### Search for a chosen band gap among crystals of space group Cm

Calculations with PBE in ABINIT search 10 crystals of space group Cm for a band gap of 1.3 eV, within 0.1 eV. One candidate is calculated at a time. The following table shows the formation energy for each candidate, taken from earlier calculations.

| candidate | formation energy (eV/atom) |
|---|---|
| ReWP4 | -0.323 |
| Ga2In4Sb3As3 | -0.162 |
| Al3Ga2As2P3 | -0.500 |
| YAlInN3 | -0.813 |
| Al5GaAsP5 | -0.577 |
| Mg6SbAs3 | -0.537 |
| Ga2B3P2N3 | -0.299 |
| Mg6Sb3As | -0.420 |
| Cs2Sn4Br5Cl5 | -1.255 |
| Ti3Mo3Si5 | -0.318 |

Earlier results for crystals of space group Cm suggest a rule. A higher formation energy mostly comes with a smaller band gap. Candidates were chosen with this in mind.

1. First, Ti3Mo3Si5 is tried. It gives a band gap of 0.0 eV.
2. The result is too low. The next crystal, YAlInN3, has a lower formation energy of -0.813 eV/atom. It yields 1.3 eV.

This crystal is therefore the one sought.